This search looks for the biaxial strain in the (110) plane at which the in-plane stress of EuPd2Ge2 (P4/nmm) comes to -1.0 GPa, within 0.1 GPa, using PET-OMat-S in UPET. We can run calculations only at -1.5, -0.75, +0.75 and +1.5 %.

The first run, at -0.75 %, gives -0.6 GPa. The current result is too high, and more stretching needs more tensile stress. The next run therefore uses -1.5 % and yields -1.1 GPa. This lies within the tolerance of the target, so the search ends here. By interpolation, the runs give about -1.350 % as the setting for exactly -1.0 GPa.